We have been determining, by calculation with PBE+D3(BJ) in VASP 6.6.1, which biaxial strain in the (0001) plane gives HfSnS4 (P-3m1) a density of 5.405 g/cm³ to within 0.009 g/cm³. The set of settings we were able to run comprises -0.8, 0, +0.8 and +1.6 % and nothing else.

A first run at 0 % yielded 5.344 g/cm³.

Since stretching a crystal usually lowers its density, and the value found so far was too low, the search shifted to -0.8 %, where the result was 5.407 g/cm³.

This lies within the tolerance, so the search ended here after two runs.

Exactly 5.405 g/cm³ would, on interpolating between the runs, be reached at about -0.775 %.